**A target band gap among crystals that contain chlorine**

Sought: a crystal among 15 crystals that contain chlorine with a band gap of 1.490 eV, to within 0.200 eV. Calculations use r2SCAN+rVV10 in VASP 6.6.1, one candidate after another. Before these calculations, all structures had been relaxed with r2SCAN.

Already available for each candidate is its mean atomic mass, as follows.

| candidate | mean atomic mass (u) |
|---|---|
| Cs2NaBiCl6 (Fm-3m) | 71.05 |
| La5Sn3Cl (P6_3/mcm) | 120.68 |
| Cs2SiCl5F (I4mm) | 54.46 |
| InCl (Cmcm) | 75.13 |
| Pb2NCl (R-3m) | 115.96 |
| La10Sn6ICl (P-31m) | 125.76 |
| TiCl2 (fluorite) | 39.59 |
| CsClO3 (R3m) | 43.27 |
| LaB2ClO4 (P-1) | 32.50 |
| Ag3SCl2 (Immm) | 71.10 |
| Rb4ZnHgCl8 (Pm) | 63.67 |
| Cs2HfCl6 (Fm-3m) | 73.00 |
| Cs2SiCl3F3 (Fmm2) | 50.81 |
| Cs3RbLi2In2Cl12 (R3m) | 57.66 |
| Cs2WCl6 (Fm-3m) | 73.60 |

Earlier results for crystals that contain chlorine link mean atomic mass and band gap: where the mean atomic mass is higher, the band gap is mostly smaller. This rule guides the search.

1. Calculated first, Rb4ZnHgCl8 gives a band gap of 3.486 eV.
2. That lies above the target. Choosing a higher mean atomic mass leads to InCl, at 75.13 u, which gives 1.359 eV.

It is therefore the crystal that was sought, and no further candidates need checking.